Our aim is to tune the pressure until the density of GaSbTe2Se (R3m) equals 6.587 g/cm³ within 0.020 g/cm³, with every step computed using vdW-DF-C09 in SIESTA 5.4.2. A run is possible at each of 0, 1, 2 and 4 GPa, and these are the only settings we can use.

Starting at 0 GPa, we obtain 6.336 g/cm³. The result up to this point is too low. It is known that pressure raises the density, so the setting has to be shifted accordingly, and with 2 GPa the calculation gives 6.599 g/cm³. This lies within the tolerance of the target, so the search ends here.